At which share of Sr replaced by Ca does the volume per atom of Sr2HfSnO6 (I4/m) attain 12.809 Å³, within a tolerance of 0.030 Å³? This question is addressed by PBEsol calculations in VASP 6.6.1. Runs could be performed exclusively at 0, 25, 50, 75 and 100 %, and no intermediate settings were considered.

At 50 %, the first result is 12.978 Å³. This value is too high, and since a single run does not indicate the direction of change, a second run is made at 0 %. It gives 13.346 Å³.

The straight line through the preceding two runs meets the target at roughly 73 %. At the nearest available setting, 75 %, the result is 12.824 Å³. This falls within the tolerance, and the search is accordingly concluded.